Task: find the share of Cd replaced by Ga at which the volume per atom of Cd2Pt (antifluorite) reaches 18.4 Å³, within 0.2 Å³. Each trial is a PBEsol calculation in VASP 6.6.1. Keep in mind that calculations are possible at 0, 25, 50, 75 and 100 % only.

We start at 100 % and obtain 17.3 Å³. Since the starting setting was an extreme one and its result came out too low, the search can only move in one direction. Trying 50 % gives 19.4 Å³. Drawing a straight line through the last two results gives an estimate of about 74 %. We run at 75 %, the nearest available setting, and get 18.4 Å³. That is close enough to 18.4 Å³ to lie within the tolerance, so the search stops after three runs.

All the runs from this section are collected in the following table, in the order they were carried out.

```
share replaced (%)  volume per atom (Å³)
100                                 17.3
50                                  19.4
75                                  18.4
```